Selecting a crystal with a target band gap from crystals that contain hydrogen

The question addressed here is which of 14 crystals that contain hydrogen has a band gap of 6.61 eV, within 0.30 eV. The band gap is calculated with PBE in the unnamed code for one candidate at a time.

The table below gives the mean nearest-neighbour distance of the candidates, taken from earlier calculations.

```
candidate	structure	mean nearest-neighbour distance (Å)
Ba2H3S6N	P-62m	1.7892
Li2HN	R3m	1.4695
NaH2ClO	Cmcm	1.5110
NiH	rock salt	1.8615
CaHfH6	R-3m	1.9946
SrHfH6	R-3m	2.0136
BaH2	Pnma	2.6662
NaNbH3O	P-1	1.9616
NaHF2	R-3m	1.4475
BaHfH6	R-3m	2.0410
LiTa2HO6	R3	1.7739
Al2P3H3O9	P6_3/m	1.5261
AuHO	Fddd	1.8843
CsPH2O4	P2_1/m	1.4857
```

Previous results for crystals that contain hydrogen suggest an opposing trend: where the mean nearest-neighbour distance is larger, the band gap is mostly smaller, and the search draws on this. For the first candidate, Al2P3H3O9, the result is 6.26 eV. The result lies below the target, so the next candidate should have a smaller mean nearest-neighbour distance. This is CsPH2O4, whose mean nearest-neighbour distance is 1.4857 Å, and it yields 5.08 eV. The outcome for CsPH2O4 goes against the rule of thumb, since it lies further from the target, and so the mean nearest-neighbour distance cannot be all that matters. The search carries on. With the value too low, the next choice is NaHF2, which has a smaller mean nearest-neighbour distance of 1.4475 Å and gives 6.81 eV. The search therefore ends with this crystal, which matches the target of 6.61 eV after three runs.